### The in-plane stress of Al2Sn (Immm) as a function of biaxial strain in the (010) plane: work so far

For Al2Sn (Immm), the task is to tune the biaxial strain in the (010) plane until the in-plane stress is 1.139 GPa, within 0.100 GPa. Each setting is calculated with PET-OMAD-S in UPET 0.3.1. The calculations can be done at -1.6, -0.8, +0.8 and +1.6 % and at no other settings.

Our first calculation was done at +0.8 %. It gives 0.628 GPa. Our current value was too low. Physics helps here: more stretching needs more tensile stress. That fixes the side of the next setting, +1.6 %, and the run there gave 1.149 GPa. That result falls inside the tolerance, and the search ends after two runs.